This part searches for a value of the biaxial strain in the (100) plane that brings the volume per atom of HfTi3O8 (C2/m) to 11.105 Å³. Results within 0.020 Å³ count as a match. The method is PBEsol, and the program is GPAW 26.7.0. We were limited to runs at 0, +1, +2 and +3 %.

The first calculation is at +1 %. The result is 10.984 Å³. So far the result is too low. Since stretching a crystal usually gives it more volume, the next setting should be +2 %. The run with +2 % gives 11.062 Å³. A straight line through the last two runs reaches the target at about +2.6 %. The nearest available setting is +3 %. It gives 11.142 Å³. The settings +2 % and +3 % are neighbours. The target of 11.105 Å³ lies between their results. Neither result is within the tolerance. The closest one is +3 %, with 11.142 Å³. A straight line between the two results reaches the target at about +2.5 %.